Using PBEsol in GPAW 26.7.0, we calculate the Debye temperature of 15 crystals that contain indium one at a time until one reaches 224 K, within 10 K. The volume per atom of every candidate is already known from earlier calculations and is collected below.

```
candidate         structure  volume per atom (Å³)
ZnIn2Se2S2             Cmm2                  24.8
YScIn2N4               P2/m                  12.6
AlInBiP                P3m1                  28.3
Cs2InAgBr6            Fm-3m                  32.5
AlInS3                  R3c                  19.2
ZnGaInTe4               I-4                  30.9
In2Au          antifluorite                  23.2
Ga3InSb4              P-43m                  30.0
Al2InSb3              I-4m2                  30.7
AlInBi2               P-4m2                  34.7
InF3                   R-3c                  15.0
NaIn3            Cu3Au type                  24.4
In2SnF6               Fm-3m                  17.5
Cs2InAgBr2Cl4        I4/mmm                  29.5
AlInCu2O4              C2/m                  11.8
```

Among crystals that contain indium, a larger volume per atom has mostly gone together with a lower Debye temperature in earlier results, and the search makes use of this. Starting with AlInBi2, we obtain a Debye temperature of 165 K. As the value is too low, the next candidate should have a smaller volume per atom. For ZnGaInTe4, with 30.9 Å³, the calculation gives 190 K. A straight line through the last two results puts the target at a volume per atom of about 25.7 Å³. Among the remaining candidates, ZnIn2Se2S2 comes nearest, at 24.8 Å³, and it gives 238 K. Drawing a straight line through the two most recent results, the target corresponds to a volume per atom of roughly 26.6 Å³. Of the candidates left, AlInBiP (28.3 Å³) is nearest, and its result is 228 K. This crystal is therefore the one being looked for, and the search stops.